### Which biaxial strain in the (010) plane gives the target volume per atom in Ca4GeN4 (P2_1/c)

For Ca4GeN4 (P2_1/c), the volume per atom is to be brought to 16.2 Å³ within 0.1 Å³ by choosing the biaxial strain in the (010) plane. Runs use PET-OMat-S in UPET 0.3.1. Runs are possible only at -3, -1.5, 0, +1.5 and +3 %.

The search begins at 0 %, which gives 15.8 Å³. The value so far is too low. Since stretching a crystal usually gives it more volume, the next setting is +3 %, on the side this points to. It gives 16.5 Å³. The last two runs, joined by a straight line, point to about +1.7 %. The run is made at +1.5 %, the nearest setting, and gives 16.1 Å³. That meets the target of 16.2 Å³ within the tolerance, so no further runs are needed.